Which biaxial strain in the (001) plane gives HfH2 (I4/mmm) a Fermi velocity of 4.348 ×10⁵ m/s, within 0.050 ×10⁵ m/s? Each run is an LDA calculation in VASP 6.6.1. The available settings are -1.6, -0.8, 0 and +0.8 %, and no runs can be made at other values.

Run 1 at 0 % yields 5.105 ×10⁵ m/s. Above target. To find the direction, a second run at +0.8 %: 5.397 ×10⁵ m/s. From a linear estimate, the target lies at about -2.07 %. Running the nearest setting, -1.6 %: 4.373 ×10⁵ m/s. That is near enough to 4.348 ×10⁵ m/s, so the search ends after three runs.

The runs described so far, in the order they were made:

```
strain (%)  mean Fermi velocity (×10⁵ m/s)
0                                    5.105
0.8                                  5.397
-1.6                                 4.373
```